The aim of this part of the work was to locate the share of Ti replaced by Hf for which the lattice parameter a of Ti3WO8 (C222) equals 5.4715 Å within a tolerance of 0.0100 Å. The calculations were carried out with PBEsol in VASP. Since runs are possible only at 0, 33.3, 66.7 and 100 %, the answer is restricted to these values.

An initial calculation at 0 % yields 5.4405 Å. With the first run at the edge of the range giving too low a value, the search could continue in one direction only, and the run at 66.7 % then gave 5.5491 Å. A straight line through the last two results reaches the target at about 19 %. The nearest available setting is 33.3 %, which gives 5.4730 Å. The run at 33.3 % meets the target with a value of 5.4730 Å, concluding the search after three runs.